A density of 4.05 g/cm³, within 0.01 g/cm³, is targeted for Si5SnC6 (Cm) by varying the biaxial strain in the (001) plane. All runs were made in SevenNet with SevenNet-l3i5. Runs can only be performed at the following settings: -3, -2, -1 and 0 %.

Starting at −3 %, the result is 4.25 g/cm³.

The value so far is too high. Since stretching a crystal usually lowers its density, the next run uses −2 %, which gives 4.18 g/cm³.

The linear estimate based on the last two points is about −0.1 %. Since 0 % is the nearest setting that can be used, it was run next and yields 4.05 g/cm³.

This falls within the tolerance, so the search is complete after three runs.

Each of the runs discussed above is collected in the table that follows, ordered as they were run.

| strain (%) | density (g/cm³) |
|---|---|
| −3 | 4.25 |
| −2 | 4.18 |
| 0 | 4.05 |